Below, the shear strain between [1-100] and [11-20] is varied for GaN (wurtzite) until its minimum direct gap lies within 0.010 eV of 3.135 eV. The calculations were done in the unnamed plane-wave code with HSE06. Calculations are available only at the following settings: 0, +2.25, +4.5 and +6.75 %.

Starting at +4.5 %, we obtain 3.061 eV.
The result is below the target. A single run does not tell us the direction, so a second one follows at 0 %, giving 3.205 eV.
A straight line through the two latest points meets the target at roughly +2.2 %, so the next run is at the nearest available setting, +2.25 %. It yields 3.138 eV.
Since this is within the tolerance, the search is complete.